**Locating the biaxial strain in the (0001) plane at which Nb6Fe7 (R-3m) reaches a target maximum atomic spin moment**

Nb6Fe7 (R-3m): the biaxial strain in the (0001) plane is sought at which the maximum atomic spin moment equals 1.547 μB within 0.020 μB. Runs use PBE in GPAW. The available settings are limited to -1, 0, +1 and +2 %.

The search begins at 0 %, with a result of 1.425 μB. Below target, direction not yet known. A second run at +1 % yields 1.560 μB. The target is 1.547 μB, and this result is within tolerance. The search ends after two runs.